This search looks for the share of Ga replaced by Al giving Ga3InO6 (R3) a volume per atom of 9.576 Å³, with a tolerance of 0.050 Å³. Each run is a PBEsol calculation in VASP 6.6.1. The set-up allows 0, 33.3, 66.7 and 100 % only, so any answer has to come from one of these.

We begin at 33.3 %, which gives 10.155 Å³.
The value is above the target. With only one point the direction is unknown, so we try 0 %, which gives 10.430 Å³.
That step made things worse, and the next run goes the other way, to 66.7 %. Result: 9.711 Å³.
The last step went the right way but not far enough, so the next run is at 100 %, further on. It gives 9.479 Å³.
Closing this one unmatched. 100 % is the closest result (9.479 Å³), but like its neighbour it sits outside the tolerance. Since 9.576 Å³ lies between the results for 66.7 % and 100 %, a straight-line estimate puts it at about 86 %.